### Longitudinal speed of sound among crystals of space group Fmmm

We calculate the longitudinal speed of sound of 15 crystals of space group Fmmm one after the other with PET-MAD-S 1.6 in UPET, until a value lies within 0.10 km/s of 5.19 km/s.

The table below lists the mean nearest-neighbour distance of every candidate, taken from earlier calculations.

```
candidate,mean nearest-neighbour distance (Å)
WMo2,2.74
Cs2Pd3S4,2.64
Ti8Si7Ge,2.61
NbW6,2.74
TaMo2,2.72
Nb2F,2.07
Nb3W2,2.76
Sc2AlIn3N6,2.19
AgSi4,2.41
Ta2Mo,2.75
VW2Si4Ge2,2.59
W3Mo2Si10,2.58
Hf2Te2HF3,2.22
Nb2W3,2.75
NbMo2,2.71
```

Earlier results show a trend for crystals of space group Fmmm. Those whose mean nearest-neighbour distance is larger mostly have a lower longitudinal speed of sound, and this guides the selection.

Candidate 1, Nb2F, yields 5.83 km/s. That is too high, so a crystal with a larger mean nearest-neighbour distance comes next: Sc2AlIn3N6, with a mean nearest-neighbour distance of 2.19 Å. It gives 7.57 km/s. Contrary to the rule of thumb, Sc2AlIn3N6 lies further from the target than the previous candidate. The mean nearest-neighbour distance evidently does not decide the outcome alone, and the search goes on. Since the value is above the target, the next candidate has a larger mean nearest-neighbour distance: Ti8Si7Ge at 2.61 Å, giving 6.58 km/s. The result exceeds the target. Moving to a larger mean nearest-neighbour distance, we take Nb3W2 (2.76 Å), which gives 4.27 km/s. A straight line through the last two results puts the target at a mean nearest-neighbour distance of about 2.70 Å. Of the remaining crystals, NbMo2 comes nearest (2.71 Å) and gives 5.24 km/s. This crystal fits the requirement within the tolerance, which completes the search after five runs.